Films that contain oxygen: search for a given ionisation energy

The question was which of 9 films that contain oxygen has an ionisation energy of 6.08 eV, within 0.09 eV. We calculated the ionisation energy for one candidate at a time with PBE in Quantum ESPRESSO 7.5. Each candidate's mean nearest-neighbour distance had been calculated earlier. These values are given below.

<table>
<tr><th>candidate</th><th>crystal structure</th><th>film</th><th>mean nearest-neighbour distance (Å)</th></tr>
<tr><td>ZnSn2O5(001)</td><td>Cmcm</td><td>10.4 Å</td><td>2.01</td></tr>
<tr><td>ZrHfO4(100)</td><td>P2_1</td><td>5.1 Å</td><td>2.01</td></tr>
<tr><td>Na2HgO2(110)</td><td>I4/mmm</td><td>7.4 Å</td><td>2.13</td></tr>
<tr><td>GeO2(100)</td><td>Pbcn</td><td>4.4 Å</td><td>1.77</td></tr>
<tr><td>ScInO3(0001)</td><td>R-3</td><td>14.5 Å</td><td>2.08</td></tr>
<tr><td>Ge2N2O(010)</td><td>Cmc2_1</td><td>5.8 Å</td><td>1.77</td></tr>
<tr><td>LuYV2O8(100)</td><td>I-4m2</td><td>3.6 Å</td><td>1.80</td></tr>
<tr><td>Li6TeO6(10-11)</td><td>R-3</td><td>10.0 Å</td><td>1.92</td></tr>
<tr><td>LiGeBO4(100)</td><td>I-4</td><td>11.4 Å</td><td>1.58</td></tr>
</table>

The choice followed earlier results for films that contain oxygen, in which a larger mean nearest-neighbour distance was mostly accompanied by a lower ionisation energy.

For GeO2(100), the first candidate, the result was 8.05 eV.

This was too high, so a crystal with a larger mean nearest-neighbour distance came next: ScInO3(0001), whose mean nearest-neighbour distance is 2.08 Å. It gave 6.08 eV.

So this was the crystal in question, found after two runs.